Which of 11 crystals that contain fluorine has a band gap of 6.053 eV, within 0.050 eV? To find out, we calculate the band gap with PBE+SOC in SIESTA, one candidate at a time. The crystal structures were relaxed beforehand with PBE, a different method from the one used for these values. Here is the known mean atomic mass for each candidate:

```
candidate	mean atomic mass (u)
BaClF (P4/nmm)	64
Ba3SrCl4F4 (I4mm)	60
Tl2SnF6 (P-3m1)	71
KAlF4 (I-4m2)	24
Cs2SnF6 (P-3m1)	55
BaSr3Cl4F4 (I4mm)	51
BaSrCl2F2 (Imma)	56
CsTlSnF6 (P3m1)	63
KScF4 (I-4m2)	27
KGaF4 (I-4m2)	31
SrClF (P4/nmm)	47
```

The choice is guided by a pattern seen earlier in crystals that contain fluorine. Those whose mean atomic mass is higher mostly have a smaller band gap. The first candidate is Cs2SnF6, with a band gap of 5.211 eV. The value lies below the target. A crystal with a lower mean atomic mass should help, so KScF4 (27 u) is next, giving 6.046 eV. With this result, the search is over: this is the crystal we wanted, found after two runs.